Finding a crystal with a given work function among films with (0001) faces

We have 10 films with (0001) faces. We look for one with a work function of 3.61 eV, within 0.03 eV. Each candidate is calculated separately with LDA, using VASP 6.6.1. Each candidate's mean nearest-neighbour distance is known from earlier calculations and is shown in the table.

| candidate | crystal structure | film | mean nearest-neighbour distance (Å) |
|---|---|---|---|
| NiPd(0001) | – | 8 Å, Pd at the surface | 2.410 |
| Mg3Cd3Sn2(0001) | – | 10 Å, Cd at the surface | 3.066 |
| La3Sc(0001) | P6_3/mmc | 11.3 Å | 3.335 |
| GaP(0001) | R-3m | 18.9 Å | 2.292 |
| Al3Ni2(0001) | P-3m1 | 19.7 Å | 2.392 |
| Ti(0001) | hcp | 9.2 Å | 2.677 |
| Ti3Pb(0001) | P6_3/mmc | 9.4 Å | 2.750 |
| Mg3In3Sn2(0001) | – | 10 Å, In at the surface | 3.049 |
| Te(0001) | P3_121 | 4.0 Å | 2.593 |
| AlCoW(0001) | P3_112 | 8.5 Å | 2.473 |

Among films with (0001) faces, a larger mean nearest-neighbour distance mostly goes with a smaller work function. This is known from earlier results, and it guides our choice. The first candidate is Te(0001). Its work function comes out as 4.32 eV. This is too high. So we pick a crystal with a larger mean nearest-neighbour distance: Mg3Cd3Sn2(0001), with 3.066 Å. It gives 4.23 eV. Too high. We move to a larger mean nearest-neighbour distance and choose La3Sc(0001) (3.335 Å). This gives 3.59 eV. This is the crystal sought. We found it after three runs.